## Screening of crystals that contain germanium for a target minimum direct gap

A minimum direct gap of 2.967 eV, to within 0.100 eV, is sought among 12 crystals that contain germanium. One candidate at a time is calculated with LDA in ABINIT. The geometries used here had been relaxed with PBE. Known values of the mean atomic mass are given for all candidates in the following table.

| candidate | structure | mean atomic mass (u) |
|---|---|---|
| Mg2GeSnO6 | R3 | 33.59 |
| SiGeN2O | Cm | 28.95 |
| Hf5GeN8 | Pm | 76.94 |
| Ge3N4 | P6_3/m | 39.13 |
| Ti2GeO6 | C222 | 29.37 |
| ZnGeO3 | C2/c | 37.20 |
| Si5Ge3 | Cmm2 | 44.79 |
| TiGeO4 | I4_1md | 30.75 |
| Ge3N4 | I-43d | 39.13 |
| HfGeO4 | P-4m2 | 52.52 |
| SiGeO4 | Fmmm | 27.45 |
| ZrGeO4 | P-4m2 | 37.98 |

Earlier results for crystals that contain germanium show that a higher mean atomic mass mostly goes with a smaller minimum direct gap. This is used to guide the choice of candidates.

The first candidate is SiGeO4, and its minimum direct gap comes out as 3.776 eV. Since the result is too high, a higher mean atomic mass is required. The candidate ZnGeO3 (37.20 u) gives 2.250 eV. By a straight line through the last two points, the target lies near a mean atomic mass of 32.62 u. Mg2GeSnO6, with 33.59 u, comes closest and gives 2.998 eV. The crystal looked for is thus identified, its result matching the target of 2.967 eV.